The task is to find the strain along [001] under uniaxial stress that gives Si5GeN8 (Pm) a minimum direct gap of 4.017 eV within 0.020 eV. Each run is a PBEsol calculation in VASP. The set of possible settings is fixed: -1.2, 0, +1.2 and +2.4 %.

Starting at 0 %, the result is 4.148 eV. The result lies above the target, so a second point is needed to find the direction. At +1.2 % the value is 4.070 eV. Linearly, the last two runs point to about +2.0 %. The nearest setting is +2.4 %, and the calculation there gives 3.950 eV. The search ends without a match. The results for +1.2 % and +2.4 %, which are adjacent settings, bracket 4.017 eV, yet both miss the tolerance. Best is +1.2 % with 4.070 eV, and interpolating linearly gives about +1.7 %.